The task is to find the pressure at which AlGe2SbTe5 (P3m1) has a density of 5.95 g/cm³, within 0.03 g/cm³, using rVV10 in Quantum ESPRESSO. Calculations are available only at the following settings: 0, 1.5, 3 and 6 GPa.

The first run, at 0 GPa, gives 5.77 g/cm³. It is known that pressure raises the density. As the value is too low, the search moves to 3 GPa and obtains 6.15 g/cm³. A linear estimate from the last two runs points to about 1.4 GPa. The closest setting available is 1.5 GPa, which gives 5.97 g/cm³. This is within the tolerance, which ends the search after three runs.